Worked example: choosing from crystals with the zinc-blende structure by band gap

We are given 10 crystals with the zinc-blende structure and wish to find one whose band gap lies within 0.1 eV of 1.7 eV. The band gap is computed for a single candidate at a time, with PBEsol0 in PySCF. Before these calculations were made, each structure was relaxed using PBEsol.

The known mean atomic masses of the candidates are these.

| candidate | mean atomic mass (u) |
|---|---|
| AlSb | 74 |
| SiGe | 50 |
| AlAs | 51 |
| InSb | 118 |
| SiC | 20 |
| AlN | 20 |
| CdTe | 120 |
| AlP | 29 |
| GaAs | 72 |
| ZnO | 41 |

Among crystals with the zinc-blende structure, a higher mean atomic mass has mostly gone with a smaller band gap in earlier results, and this guides which candidate to try.

1. Take ZnO first. Its calculated band gap is 2.6 eV.
2. Too high, so a higher mean atomic mass is wanted. We take GaAs (72 u), which yields 1.7 eV.

That matches the target of 1.7 eV, so this crystal is the one sought.